This section searches 13 crystals that contain gallium for one with a band gap of 1.57 eV within 0.06 eV. Each candidate's band gap is calculated in turn with GLLB-SC, using GPAW. The crystal structures were relaxed beforehand with PBEsol, a different method from the one used for the values here. For each candidate, the mean atomic mass is available in advance, as follows.

<table>
<tr><th>candidate</th><th>mean atomic mass (u)</th></tr>
<tr><td>YGaN2 (P3m1)</td><td>46.66</td></tr>
<tr><td>AlGa3P4 (Amm2)</td><td>45.01</td></tr>
<tr><td>GaInN2 (P-4m2)</td><td>53.14</td></tr>
<tr><td>Ga2AsP (P3m1)</td><td>61.34</td></tr>
<tr><td>GaAl3As4 (P-43m)</td><td>56.29</td></tr>
<tr><td>ZnGa2Se4 (Ama2)</td><td>74.39</td></tr>
<tr><td>AlGa3P4 (P-43m)</td><td>45.01</td></tr>
<tr><td>GaAgO2 (P6_3/mmc)</td><td>52.40</td></tr>
<tr><td>AlGaO3 (R3c)</td><td>28.94</td></tr>
<tr><td>AlGa2InP4 (P-4m2)</td><td>50.64</td></tr>
<tr><td>Ga3AsP2 (P-4m2)</td><td>57.67</td></tr>
<tr><td>Al2Ga2Sb3P (Amm2)</td><td>73.71</td></tr>
<tr><td>GaInP2 (P3m1)</td><td>61.62</td></tr>
</table>

In earlier work on crystals that contain gallium, those with a higher mean atomic mass were mostly found to have a smaller band gap. Candidates are picked with this in mind.

A first calculation, for AlGa2InP4, returns 2.38 eV. With the value above the target, a candidate with a higher mean atomic mass is needed, and Ga3AsP2 (57.67 u) gives 2.16 eV. Since the result is above the target, GaInP2 is chosen next for its higher mean atomic mass of 61.62 u. Its result is 1.40 eV. Linear estimate from the last two results: mean atomic mass about 60.74 u. Closest remaining candidate: Ga2AsP, at 61.34 u. Result: 1.59 eV. With this the search is complete after four runs: this is the crystal required.